Screening single layers by electron affinity

Aim: among 9 single layers, find one with an electron affinity of 3.41 eV, within 0.10 eV. Candidates are calculated one by one with revPBE in GPAW. Geometries come from an earlier relaxation with PBEsol.

Values of band gap for the candidates come from earlier calculations and are given below.

```
candidate,band gap (eV)
HfO2,4.96
BiAsTeSe2,0.76
PbSO4,3.95
HfMoSnS6,0.25
HfSe2,0.45
BePO3,3.26
Ga3Te2Se,1.68
HfS2,1.16
ZrSnS4,0.36
```

For single layers, earlier results link a larger band gap with a smaller electron affinity in most cases. That trend steers the choice of candidate.

1. Starting with HfSe2, the result is 4.85 eV.
2. Above the target, so the search moves to a larger band gap. BePO3, with 3.26 eV, gives 3.08 eV.
3. The result falls short. Choosing a smaller band gap leads to Ga3Te2Se (1.68 eV), which gives 3.35 eV.

This is the crystal that was looked for, so the search ends here.